Finding the biaxial strain in the (0001) plane at which GaInSe2 (P-3m1) reaches the wanted strain normal to the plane

At what biaxial strain in the (0001) plane does the strain normal to the plane of GaInSe2 (P-3m1) come to 1.485 %, within 0.200 %? The runs below, done with LDA in GPAW, answer this. Keep in mind that we can run it at -2.4, -1.2, +1.2 and +2.4 %, and at no other setting.

The first run, at +2.4 %, gave −1.756 %.

The value so far is too low. Since a crystal that is stretched in a plane usually gets thinner across it, the next setting belongs on the side that corrects this, so I tried −1.2 %, which gives 0.771 %.

The linear estimate from the two latest runs is about −2.2 %. At −2.4 %, the nearest setting available, the result was 1.511 %.

That meets the target within the tolerance, so there was no need to go further. In all, the search used three runs.